The aim is a crystal with an electron affinity of 4.31 eV, within 0.05 eV, chosen from 10 sheets that contain tellurium. Candidates are calculated one by one with HSE06@PBE in GPAW. Before these calculations, the structures had been relaxed with another method, namely r2SCAN. For each candidate the band gap is already available from earlier calculations. I list them here.

| candidate | band gap (eV) |
|---|---|
| Bi2Sb2Te3Se3 | 0.778 |
| Zr3TeSeS4 | 1.629 |
| Ga3TeSeS | 2.510 |
| WTe2 | 1.412 |
| LaTe2I2 | 1.756 |
| GaIn5Te6 | 1.978 |
| Al3TeSeS | 2.539 |
| Al6TeSe5 | 2.685 |
| YTe2I2 | 1.673 |
| In3TeSeS | 2.151 |

Among sheets that contain tellurium, a larger band gap has mostly gone with a smaller electron affinity in earlier results, so I let that steer the search. To begin, I calculate Al3TeSeS and obtain an electron affinity of 3.57 eV. Too low, then. I move to LaTe2I2, whose band gap is smaller at 1.756 eV, and get 4.32 eV. The result lies within the tolerance of the target, which makes this the crystal I wanted.